# Tuning the strain normal to the plane of Mg3BN3 (P4/mmm) through the biaxial strain in the (001) plane

The question was at which biaxial strain in the (001) plane the strain normal to the plane of Mg3BN3 (P4/mmm) reached 0.417 %, within 0.080 %. We answered it with LDA calculations in Quantum ESPRESSO 7.5. The available settings were -2, -1, +1 and +2 %. No others could be used.

At -2 %, the first run gave 0.788 %. The current value was too high. The next step followed from the fact that a crystal that is stretched in a plane usually gets thinner across it. We chose +1 %. It gave -0.384 %. A linear estimate put the target at about -1.1 %. The next run used -1 %, the nearest setting. Result: 0.389 %. That met the tolerance. The search was over after three runs.